Setting the band gap of Li4Cd2GeSnS8 (Pm) by variation of pressure

For Li4Cd2GeSnS8 (Pm), the pressure was sought at which the band gap equalled 2.190 eV to within 0.006 eV. The band gap was calculated with PBE+D3(BJ) using CP2K. These calculations were performed on structures relaxed in advance with r2SCAN. The calculations were restricted to 0, 0.5, 1 and 2 GPa, and no other settings were available.

At 0 GPa, the initial calculation yielded 2.176 eV. Since the first run already lay at an end of the range and fell below the target, the remaining choices lay on a single side. The search moved to 1 GPa, where the result was 2.233 eV. With the target enclosed by the runs at 0 GPa and 1 GPa, the next calculation was carried out at 0.5 GPa and yielded 2.205 eV. The target of 2.190 eV lay between the results for the neighbouring settings 0 GPa and 0.5 GPa, but neither came within the tolerance. The closer of the two was 0 GPa, with 2.176 eV. A straight-line interpolation between the two results placed the target at about 0.24 GPa.